# Crystals of three elements: picking one by its effective hole mass

Among 15 crystals of three elements, we want the one that reaches an effective hole mass of 1.86 mₑ, within 0.07 mₑ. We compute the effective hole mass with LAK in VASP 6.6.1, one crystal after another. We don't relax the structures in these runs. That step uses PBEsol, a different method, and happens first.

Earlier calculations already give the band gap of each candidate, so we list them here.

| candidate | structure | band gap (eV) |
|---|---|---|
| Al7InN8 | P3m1 | 2.11 |
| NbVO5 | Cm | 2.16 |
| Mn3Se2S | C2/m | 1.58 |
| In3BN4 | Pm | 0.64 |
| NbBiO4 | Cmmm | 1.78 |
| HfTiO4 | Pmmm | 2.40 |
| CaZn3O4 | P3m1 | 1.67 |
| Sc3InN4 | R-3m | 1.27 |
| Al2GaAs3 | Cc | 2.12 |
| LiCrS2 | C2/m | 1.79 |
| Zn4PbSe5 | R3m | 1.01 |
| ScAlO3 | R3c | 5.53 |
| Ga3As2P | P6_3mc | 1.54 |
| YGa5N6 | P2/m | 0.70 |
| Hf3SnO8 | Immm | 3.63 |

If we look at earlier results for crystals of three elements, a larger band gap mostly comes with a larger effective hole mass. We choose the next candidate with that in mind. The first candidate is Ga3As2P, which gives 0.22 mₑ. That lands too low. We choose Hf3SnO8, which has a larger band gap of 3.63 eV, and get 1.83 mₑ. That is the one we want, so we stop the search after two runs.